Which strain along [0001] under uniaxial stress brings the volume per atom of SnGeSiC (P3m1) to 18.59 Å³, within 0.03 Å³, can be answered with PBE+D3(BJ) calculations in CP2K, and that is what was done here. The choice is restricted to 0, +1.2, +2.4 and +3.6 %, since those are the only settings at which runs can be made.

The search begins at +1.2 %, which gives 18.78 Å³. At this point the result is too high. We know that stretching a crystal usually gives it more volume, so the search moves to 0 %, and that run gives 18.61 Å³. That meets the target within the tolerance, so we can stop here.